## Determination of the pressure at which CuI (zinc blende) attains a target Grüneisen parameter

It was to be determined at which pressure the Grüneisen parameter of CuI (zinc blende) comes to 1.23 within 0.01. Calculations were performed with VASP at the PBEsol level. The accessible settings are restricted to 0, 0.5, 1 and 2 GPa, and no runs are possible at any other value.

The starting point was 0 GPa, for which 1.30 was found.

A value above the target was obtained in the first run, which used a setting at one end of the range. The search is therefore continued on the one remaining side, with 0.5 GPa. The result is 1.23.

The target of 1.23 is thus met within the tolerance, and the search is ended after two runs.